### A search through crystals of space group P-3m1 that contain nitrogen for a wanted value of density

Calculations with SevenNet-l3i5 in SevenNet, one candidate at a time, are used to find which of 9 crystals of space group P-3m1 that contain nitrogen has a density of 10.5 g/cm³, within 0.2 g/cm³. The following table gives the known mean atomic mass of each candidate.

```json
[
  {"candidate": "Ti2NbN3", "mean atomic mass (u)": 38},
  {"candidate": "Sc2BN3", "mean atomic mass (u)": 24},
  {"candidate": "Al2Mo4CN", "mean atomic mass (u)": 58},
  {"candidate": "Hf2NbN3", "mean atomic mass (u)": 82},
  {"candidate": "HfWN2", "mean atomic mass (u)": 98},
  {"candidate": "Zr2NbN3", "mean atomic mass (u)": 53},
  {"candidate": "TiWCN", "mean atomic mass (u)": 64},
  {"candidate": "ZrTi2WN4", "mean atomic mass (u)": 53},
  {"candidate": "HfTi2CN2", "mean atomic mass (u)": 52}
]
```

Among crystals of space group P-3m1 that contain nitrogen, a higher mean atomic mass mostly goes with a higher density, according to earlier results. This helps us choose the next candidate.

The first candidate is HfWN2, and its density comes out as 14.4 g/cm³. The result is above the target. The next candidate should have a lower mean atomic mass, so we take Hf2NbN3 (82 u) and obtain 11.8 g/cm³. Since the value is too high, we look for a lower mean atomic mass. TiWCN, at 64 u, gives 10.5 g/cm³. This is the crystal we were looking for, so the search ends after three runs.